This search looks for the biaxial strain in the (010) plane at which the volume per atom of TiSiO4 (C2) equals 15.24 Å³ within 0.05 Å³. Each run is a PBEsol calculation in Quantum ESPRESSO 7.5. Only the following settings can be used for a run: -1, 0, +1 and +2 %.

I start at 0 %, which gives 14.90 Å³. At this point the result was too low. It is known that stretching a crystal usually gives it more volume, so the next run used +1 % and gave 15.26 Å³.

The search is complete after two runs, as the result falls within the tolerance. If I interpolate between the runs, exactly 15.24 Å³ corresponds to roughly +0.94 %.